Screening crystals that contain nickel for density

This section identifies which of 13 crystals that contain nickel has a density of 8.4 g/cm³, within 0.2 g/cm³. The density is calculated for one candidate at a time with PBEsol in the unnamed plane-wave code. The candidates and their previously known mean atomic mass are as follows.

```
candidate	structure	mean atomic mass (u)
NiRuGe	P4/nmm	77
Mn3Ni2Si	Fd-3m	52
Co2NiPdGe4	Pm	72
HfNi3	P6_3/mmc	89
CoNi2Ru	C2/m	69
Al3NiPtRh	P4mm	73
LiNi8	I4/mmm	53
Ni3N4	Fd-3m	33
Mg2NiO3	Immm	26
FeNi	Pmmn	57
CoNiSiGe	Pm	55
CoNiCu	P3m1	60
Ni2Si	Pnma	48
```

In earlier work on crystals that contain nickel, crystals with a higher mean atomic mass were mostly found to have a higher density. The search uses this tendency to select candidates. The search begins with Mn3Ni2Si, whose density comes out as 7.1 g/cm³. The value lies below the target. The search therefore moves to CoNiCu, with a higher mean atomic mass of 60 u, and obtains 9.4 g/cm³. A straight line through the last two results places the target at a mean atomic mass of about 57 u. Of the remaining candidates, FeNi comes closest (57 u) and gives 8.8 g/cm³. The value lies above the target. The search therefore moves to LiNi8, with a lower mean atomic mass of 53 u, and obtains 8.5 g/cm³. This crystal is therefore the one sought, and the search ends.